**A survey of films that contain oxygen in search of a wanted ionisation energy**

The task is to pick, from 10 films that contain oxygen, a crystal with an ionisation energy of 7.933 eV within 0.200 eV. We calculate the ionisation energy with HISS in the unnamed code, one candidate at a time. These calculations start from structures previously relaxed with r2SCAN.

Earlier calculations give the band gap for every candidate, as listed in the following table.

```
candidate         crystal structure    film  band gap (eV)
Cu2O(311)                     Pn-3m   6.4 Å          2.381
AuO(110)                     P2_1/c  10.9 Å          0.732
NiAsO4(110)                  I4_1md  13.2 Å          2.006
V2O5(100)                      Pmmn   8.8 Å          3.807
BaSrCa2Sb2O(100)               I4mm   9.6 Å          0.705
Mg4NiO5(100)                   C2/m  12.8 Å          0.985
BiVO4(101)                   I4_1/a   4.7 Å          5.114
Sr2FeO3(010)                   Immm   7.6 Å          2.743
SiO2(101)                  P4_12_12   4.1 Å          8.406
Ba3IrO6(010)                   C2/m  12.0 Å          2.450
```

For films that contain oxygen, a larger band gap mostly goes with a higher ionisation energy, as earlier results show. We use this to choose among the candidates.

We begin with AuO(110), which gives 7.209 eV.

This is too low, so we turn to a crystal with a larger band gap: Mg4NiO5(100), with 0.985 eV. It gives 4.453 eV.

With Mg4NiO5(100) the result moved away from the target, so the band gap does not account for everything. Being below the target, this points to a larger band gap, so we try BiVO4(101) at 5.114 eV. It yields 8.044 eV.

This is the crystal we wanted, and the search ended after three runs.